Using r2SCAN in the unnamed code, we calculated the electronic permittivity for one candidate at a time in order to find which of 10 crystals of space group I-42m reaches 6.06 within 0.10. Prior calculations have established the band gap of all the candidates, and we summarise them as follows.

```
candidate   band gap (eV)
Na3NbO8               3.2
Mg2ZnHgS4             2.2
K3NbO8                3.3
Cs3NbO8               3.4
MgCd2HgS4             1.6
Ca2AlAgS4             2.4
Mg2ZnHgTe4            1.5
KMg2GaS4              3.4
Mg2GaAgSe4            2.0
Rb3NbO8               3.3
```

In previous work on crystals of space group I-42m, crystals with a larger band gap were found for the most part to have a lower electronic permittivity. This observation informed the order in which candidates were examined.

The initial candidate was Mg2ZnHgS4, whose electronic permittivity came out at 5.08. The result lies below the target. The next candidate, MgCd2HgS4, has a smaller band gap (1.6 eV) and gave 5.50. Since the value was too low, Mg2ZnHgTe4 was calculated next, its band gap of 1.5 eV being smaller. The result was 7.08. The search was therefore concluded without a match. The results, taken together with the guiding rule, place the band gap of the sought crystal between 1.5 eV and 1.6 eV, whereas no remaining candidate lies in that interval. Of the crystals examined, MgCd2HgS4 came nearest, with 5.50.